Using UPET 0.3.1 with PET-OMat-S, the workflow calculates the elastic constant C11 of 12 crystals of space group Pm-3m one by one until it finds a value of 250 GPa, within 10 GPa. As a starting point, the workflow draws on earlier calculations of the mean nearest-neighbour distance, listed here for every candidate.

```
candidate  mean nearest-neighbour distance (Å)
Ni3AgN                                    2.07
ScIn3N4                                   2.33
Mg3ZnSe4                                  2.74
ZnBi3N                                    2.68
Ti3NbN4                                   2.16
NdB6                                      1.85
Al8Pt5Ru3                                 2.63
In4C3N                                    2.39
HgIr3N                                    2.26
Ge4SeS3                                   2.75
S                                         2.58
ZnCd3N                                    2.51
```

In earlier results for crystals of space group Pm-3m, crystals whose mean nearest-neighbour distance is larger mostly have an elastic constant C11 that is lower, which serves as a guide for the selection.

The first candidate is NdB6, whose elastic constant C11 comes out as 437 GPa. Since the result lies above the target, a crystal with a larger mean nearest-neighbour distance is taken next: HgIr3N, at 2.26 Å, which gives 293 GPa. Following a straight line through the previous two results, the target should lie at a mean nearest-neighbour distance near 2.38 Å. Of the crystals not yet calculated, In4C3N (2.39 Å) is closest, giving 231 GPa. From the last two points, a linear estimate suggests a mean nearest-neighbour distance of roughly 2.35 Å. The candidate nearest to this is ScIn3N4, with 2.33 Å, and its result is 261 GPa. The search finishes without success after four runs. The computed values, read together with the selection rule, narrow the expected mean nearest-neighbour distance to the range from 2.33 Å to 2.39 Å, and no candidate that has not yet been run lies within it. The closest of the completed calculations was for ScIn3N4, which gave 261 GPa.